Locating the pressure that yields the required minimum optical phonon frequency in SiGeSn2 (P-4m2)

This entry records a search for the pressure that brings the minimum optical phonon frequency of SiGeSn2 (P-4m2) to 43.73 cm⁻¹, with a tolerance of 0.90 cm⁻¹. Each run uses PBE+D3 in VASP 6.6.1. Runs can be carried out at 0, 1.5, 3, 4.5 and 6 GPa, and nowhere in between.

The initial calculation, at 0 GPa, returns 56.59 cm⁻¹. With the first result too high at an end of the range, only one side of the settings was left to try. Setting 1.5 GPa came next and yielded 53.02 cm⁻¹. On a linear estimate from the two latest runs, the target lies near 5.4 GPa. The nearest setting is 6 GPa, giving 39.08 cm⁻¹. The last two runs, joined by a straight line, reach the target at approximately 4.5 GPa. The next run is therefore at 4.5 GPa, which gives 44.21 cm⁻¹. As this is within the tolerance around the target, the search ends.

The runs discussed, in the order in which they were done:

<table>
<tr><th>pressure (GPa)</th><th>min. optical phonon at Γ (cm⁻¹)</th></tr>
<tr><td>0</td><td>56.59</td></tr>
<tr><td>1.5</td><td>53.02</td></tr>
<tr><td>6</td><td>39.08</td></tr>
<tr><td>4.5</td><td>44.21</td></tr>
</table>